Question: at which biaxial strain in the (111) plane does the maximum atomic spin moment of MnAu (CsCl type) reach 4.128 μB, within 0.005 μB? The answer is obtained from r2SCAN calculations in VASP 6.6.1. Structures: relaxed with PBE prior to the calculations reported here. Calculations are available only at -3, -1.5, 0, +1.5 and +3 %.

Starting at 0 %, the value obtained is 4.187 μB. This is too high. The direction of the dependence is not yet known, so a second run is made at -1.5 %. It gives 4.159 μB. A straight line through the last two results puts the target near -3.2 %. At -3 %, the nearest setting available, the value is 4.131 μB. This meets the target within the tolerance. No further runs were made.